One candidate at a time, the maximum gap near the Fermi level of 13 point defects in crystals that contain silicon is calculated with r2SCAN in VASP until one comes to 0.721 eV, within 0.100 eV. From earlier calculations, the change in volume per atom values are as follows.

| candidate | crystal structure | defect | change in volume (%) |
|---|---|---|---|
| CdSiSnO5 | C2/c | In-doped, cell of 32 atoms | 3.9 |
| MgZnSiO4 | Cm | Ga-doped, cell of 28 atoms | 2.6 |
| SiN2 | Pa-3 | Sb-doped, cell of 24 atoms | 7.6 |
| Si3Ge4Sn | Pmm2 | 6.25% As | 0.1 |
| SiGe | wurtzite | 5.56% As | 0.0 |
| SiGeSn2O8 | Cmmm | Sb-doped, cell of 24 atoms | 1.7 |
| Si4Sn | C2/m | 25% Bi | 0.8 |
| SiC | R3m | 14.3% Sb | 7.6 |
| Be2SiGeAs4 | I-4 | Te-doped, cell of 32 atoms | 1.9 |
| Si2SnN4 | Pm | Cr-doped, cell of 28 atoms | 1.7 |
| SiS2 | P2_1/c | Bi-doped, cell of 36 atoms | 3.9 |
| Si5Ge2SnC4 | R3 | Sb-doped, cell of 24 atoms | 3.6 |
| Si3Ge3N8 | R3 | In-doped, cell of 28 atoms | 3.6 |

For point defects in crystals that contain silicon, previous results link a larger change in volume per atom to a larger maximum gap near the Fermi level in most cases, which informs the next choice.

1. First calculated: SiGe with 5.56% As, at 0.477 eV.
2. This is too low, so the next candidate has a larger change in volume per atom: Si4Sn with 25% Bi, with 0.8 %. It gives 0.273 eV.
3. With Si4Sn with 25% Bi, the result went the wrong way, so the change in volume per atom is not all that counts. The search goes on from here. To bring the value up, Te-doped Be2SiGeAs4 is taken next, with a larger change in volume per atom of 1.9 %. It gives 0.714 eV.

The target value 0.721 eV is met by this crystal, and the search stops.